### Adjusting biaxial strain in the (001) plane to reach a set mean nearest-neighbour distance in Cu6Sn5 (C2/c)

At which biaxial strain in the (001) plane would the mean nearest-neighbour distance of Cu6Sn5 (C2/c) come to 2.572 Å, within 0.003 Å? This was determined by r2SCAN calculations in the unnamed plane-wave code. The workflow allowed runs at -3, -1.5, 0, +1.5 and +3 % and at no other settings.

The search began at -3 %, which gave 2.553 Å.
The run left the value too low. As stretching a crystal usually moves its atoms apart, the setting was moved to -1.5 %, and the result was 2.571 Å.
The result lay close enough to the target of 2.572 Å, so the search stopped here.